**Searching among crystals that contain palladium for a target shear modulus**

Here the search runs over 15 crystals that contain palladium, seeking a shear modulus of 38 GPa within 2 GPa. We compute one candidate at a time, with MACE-MPA-0 in MACE. For reference, the table below lists the formation energy of every candidate, taken from earlier calculations.

```
candidate     structure  formation energy (eV/atom)
Ta3CoPd2Ge3        Amm2                       -0.35
CoPd6PtSi8           Pm                       -0.56
Co4AgPd3           R-3m                        0.21
Mn6PdIr           P-6m2                       -0.08
Co2PdIrSi8         P2/m                       -0.41
Ni2Pd         CdI2 type                        0.08
MnNi6Pd5         P4/mmm                        0.01
AlPd8            I4/mmm                       -0.30
CuPd          CsCl type                       -0.13
ScTaPd2Sn2          R3m                       -0.51
VPd3         Cu3Au type                       -0.23
PdPt5SiGe2         Amm2                       -0.50
HfTiZnPd           P4mm                       -0.37
FeCoNiPd           Pmmm                       -0.01
Ni3Pd2PtSi3          Pm                       -0.57
```

Earlier results for crystals that contain palladium show that those with a higher formation energy mostly have a higher shear modulus. This guides the choice of the next candidate. We calculate Co2PdIrSi8 first and obtain 42 GPa. To bring the value down, we pick ScTaPd2Sn2, whose formation energy of -0.51 eV/atom is lower. This yields 39 GPa. This is the crystal we were looking for, and the search ends here.